**MoP (WC type): finding the strain along [11-20] under uniaxial stress for a given volume per atom**

Search for the strain along [11-20] under uniaxial stress that brings the volume per atom of MoP (WC type) to 14.450 Å³, within 0.007 Å³. The values are calculated with PBE in VASP 6.6.1. The set of possible settings is fixed. It consists of -1.5, -1, -0.5 and 0 %.

The first run is at 0 %. It gives 14.541 Å³. Because stretching a crystal usually gives it more volume and the current value is too high, the next setting to try is -1 %. This yields 14.466 Å³. Go further in the same direction. At -1.5 %, the result is 14.429 Å³. Neighbouring settings -1.5 % and -1 % bracket the target 14.450 Å³. Both results miss the tolerance. So no available setting works. The nearest result belongs to -1 %: 14.466 Å³. Interpolating linearly gives about -1.22 %.